### Screening crystals that contain silicon for a target minimum direct gap

We look for a crystal with a minimum direct gap of 3.8 eV, within 0.1 eV, among 10 crystals that contain silicon. Each candidate is calculated separately with WC, using PySCF. Structural relaxation was carried out in advance with r2SCAN, and the values were calculated for those structures.

The table below gives the known mean atomic mass of every candidate.

```
candidate     structure  mean atomic mass (u)
HfSiO4             Cmmm                  45.1
Si5GeN8              Pm                  23.2
Si3SnO8            Cmmm                  27.6
ScAuSi     half-Heusler                  90.0
TiSi3O8            Cmmm                  21.7
SiSn         I2_12_12_1                  73.4
SiGe         I2_12_12_1                  50.4
Si3GeO8            Cmmm                  23.7
Si3Ge              Cmcm                  39.2
HfSi5N8              Pm                  30.8
```

The search is guided by a trend seen in earlier results for crystals that contain silicon, where a higher mean atomic mass mostly comes with a smaller minimum direct gap.

The first candidate is ScAuSi, and its minimum direct gap comes out as 1.6 eV. The value is below the target. The next candidate therefore has a lower mean atomic mass: HfSiO4, at 45.1 u, gives 1.7 eV. As the result falls short of the target, we turn to a crystal with a lower mean atomic mass, namely Si5GeN8 (23.2 u), which yields 4.2 eV. Joining the last two results with a straight line points to a mean atomic mass of about 26.7 u. Among those still untried, Si3SnO8 (27.6 u) is nearest, and its result is 3.3 eV. A straight line through the last two results puts the target at a mean atomic mass of about 25.2 u. Of the candidates left, Si3GeO8 (23.7 u) comes nearest, and it gave 3.9 eV. This crystal meets the requirement, and the search is complete after five runs.